### Band gap of RbCl (rock salt) as a function of biaxial strain in the (001) plane

At what biaxial strain in the (001) plane is the band gap of RbCl (rock salt) equal to 6.08 eV, within 0.02 eV? HSE06 calculations in Quantum ESPRESSO give the answer. All geometries come from an earlier relaxation with PBEsol. Runs are possible only at the following settings: -3, -1.5, 0, +1.5 and +3 %.

A run at 0 % yields 6.27 eV. That is too high, and one run does not show which way to go. A second run at -1.5 % gives 6.34 eV. A linear estimate from the last two runs puts the target near +4.1 %. The closest setting, +3 %, gives 6.07 eV. The target is met at +3 %, with 6.07 eV.

The table below lists all runs in the order they were made.

| strain (%) | band gap (eV) |
|---|---|
| 0 | 6.27 |
| -1.5 | 6.34 |
| 3 | 6.07 |